# Crystals that contain titanium: looking for a chosen effective hole mass

This search covers 13 crystals that contain titanium. The goal is an effective hole mass of 0.512 mₑ within 0.030 mₑ, and we calculate candidates one at a time using r2SCAN+D3(BJ) in GPAW 26.7.0.

From earlier calculations, the minimum direct gap is already known for every candidate:

```
candidate    structure  minimum direct gap (eV)
Ti2Sn3Se5S5         Cm                     0.75
ZrHfTi2S8         P2/m                     0.55
TiPtS4            P2/m                     0.78
Hf2TiSe3S3          Cm                     0.55
TiSn3Se4S4       P-3m1                     0.56
ZrTi2S6          P-3m1                     0.60
Hf4TiSe10         C2/m                     0.33
TiSnSeS3          P3m1                     0.40
TiSn2S6           C2/m                     0.92
HfTiS4            P2/m                     0.71
HfTiS4            P3m1                     0.75
ZrHfTiS6            R3                     1.25
TiZnAs2S8           C2                     0.62
```

To pick the next candidate, it helps that in earlier results for crystals that contain titanium, those with a larger minimum direct gap mostly had a larger effective hole mass.

The search begins with Ti2Sn3Se5S5. Its effective hole mass is 0.942 mₑ. The result is too high, so the next minimum direct gap should be smaller. Hf4TiSe10 has 0.33 eV. It gives 0.245 mₑ. Below the target. TiZnAs2S8 has a larger minimum direct gap, 0.62 eV, and gives 1.007 mₑ. A linear estimate based on the last two results gives a minimum direct gap of roughly 0.43 eV. Among those left, TiSnSeS3 is closest at 0.40 eV. Its result is 0.501 mₑ. That fits the target of 0.512 mₑ, so this crystal is the answer.